Identifying a crystal with a specified effective hole mass among crystals of space group Cc

The aim is to find which of 11 crystals of space group Cc has an effective hole mass of 0.164 mₑ, within 0.030 mₑ. The effective hole mass is calculated for one candidate at a time with PBEsol in the unnamed code.

The table below lists the band gap of each candidate, taken from earlier calculations.

| candidate | band gap (eV) |
|---|---|
| AlGaInAs3 | 0.583 |
| GaCuTeS | 0.546 |
| In2TeS2 | 0.942 |
| In2SeS2 | 1.390 |
| AgHgAsS3 | 1.104 |
| In2S3 | 1.532 |
| BeCd2Se3 | 1.247 |
| Ge2SnC3 | 1.343 |
| ZnBeCdTe3 | 1.544 |
| Ga2InAsP2 | 0.839 |
| Cd3Se2S | 0.629 |

The choice was guided by earlier results for crystals of space group Cc, in which a larger band gap mostly comes with a larger effective hole mass.

In2SeS2 is calculated first. Its effective hole mass is 0.784 mₑ.

Because the result is too high, AlGaInAs3 is calculated next, as its band gap of 0.583 eV is smaller. It gives 0.101 mₑ.

From the last two results, a linear estimate gives roughly 0.657 eV for the band gap. The candidate left that comes nearest is Cd3Se2S (0.629 eV). It gives 0.178 mₑ.

This crystal is therefore the one that was looked for.